Out of 11 crystals that contain hafnium, which one has an effective electron mass of 0.9 mₑ (within 0.1 mₑ)? To find out, we calculated the effective electron mass for the candidates one after the other, using PBE in GPAW 26.7.0.

Earlier calculations give us the minimum direct gap of each candidate, listed in the following table.

```
candidate	structure	minimum direct gap (eV)
Zr2HfGeS8	C222	0.583
ZrHfPb2O6	I4/m	2.299
HfSiGe2N4O2	P1	2.883
HfTiSi8C10	Cm	1.020
ZrHfN2F2	P-4m2	3.593
BaHfAl2O6	P4/mmm	2.505
Hf2Pt2SeS7	Cm	0.820
Ba2HfTiO6	Fm-3m	2.398
Hf2SnPbO6	Amm2	2.497
HfGe5N8	Pm	1.460
HfSi7C8	Pm	1.808
```

Our choice was guided by earlier results for crystals that contain hafnium, where those with a larger minimum direct gap mostly also have a larger effective electron mass. For ZrHfN2F2, our first candidate, we get an effective electron mass of 1.3 mₑ. The result is too high. ZrHfPb2O6, with a minimum direct gap of 2.299 eV, is a candidate with a smaller minimum direct gap, and it gives 0.3 mₑ. Following a straight line through the last two points, the target should be at a minimum direct gap of roughly 3.075 eV. HfSiGe2N4O2 (2.883 eV) is the closest remaining candidate, and it gives 0.4 mₑ. We made three runs in total and did not find the crystal we were after. From what we have seen so far, and following the rule that guided the search, its minimum direct gap should be somewhere between 2.883 eV and 3.593 eV. Unfortunately, no candidate we have not tried yet lies between those two values. The best we managed was 1.3 mₑ, for ZrHfN2F2.